# Selecting from crystals of space group Cm by bulk modulus

Sought is the one among 11 crystals of space group Cm whose bulk modulus equals 63.42 GPa within 0.40 GPa. Each candidate is calculated in turn with GFN1-xTB using tblite.

From earlier calculations, the mean nearest-neighbour distance of every candidate is already known, as listed below.

| candidate | mean nearest-neighbour distance (Å) |
|---|---|
| Al2Ga2SbAsP2 | 2.42 |
| GaAlAs2 | 2.44 |
| Al2GaAs3 | 2.43 |
| In7As3P4 | 2.59 |
| Al4Ga4P7N | 2.32 |
| In2AsP | 2.59 |
| AlGa2In2AsP4 | 2.43 |
| Al2GaIn2P5 | 2.42 |
| AlGa6As5P2 | 2.45 |
| Si5Ge5PbC | 2.30 |
| Al5InAs3P3 | 2.40 |

For crystals of space group Cm, earlier results point to a trend: a larger mean nearest-neighbour distance mostly comes with a lower bulk modulus. The choice of candidates follows it.

A first calculation, for AlGa6As5P2, yields a bulk modulus of 57.65 GPa. Since the result is too low, the next candidate has a smaller mean nearest-neighbour distance. Al5InAs3P3, with 2.40 Å, gives 65.75 GPa. With the value above the target, Al2GaAs3 is tried next for its larger mean nearest-neighbour distance of 2.43 Å. The result is 63.15 GPa. This is the crystal that was looked for, and the search ends here.